**Searching crystals that contain chromium for a crystal with a wanted elastic constant C11**

Using UPET with PET-OMat-S, we calculate the elastic constant C11 of 10 crystals that contain chromium, one at a time, until one reaches 252 GPa within 10 GPa. The table below lists the volume per atom for every candidate, taken from earlier calculations.

| candidate | volume per atom (Å³) |
|---|---|
| MnCrP2 (P-3m1) | 12.451 |
| Cr3Al4C6 (R-3m) | 10.188 |
| Cr3PO7 (R3m) | 11.999 |
| CrCoO3 (R3c) | 9.430 |
| CrAgTe2 (P-3m1) | 24.060 |
| CrGaP (P-62m) | 13.219 |
| CrWO6 (P4/mmm) | 13.791 |
| ZnCr4CoO8 (F-43m) | 10.906 |
| Ba2MnCrO6 (P-3m1) | 14.437 |
| Na3CrI6 (P-31c) | 37.886 |

Among crystals that contain chromium, a larger volume per atom has mostly gone with a lower elastic constant C11 in earlier results. We use this to pick candidates.

The first result, for MnCrP2, is 189 GPa. Since the value falls short, we try CrCoO3, whose volume per atom is smaller at 9.430 Å³. It gives 341 GPa. The last two results point, on a straight line, to a volume per atom of about 11.199 Å³. The nearest remaining crystal is ZnCr4CoO8, with 10.906 Å³, giving 253 GPa. With this result the crystal meets the target of 252 GPa, and we stop after three runs.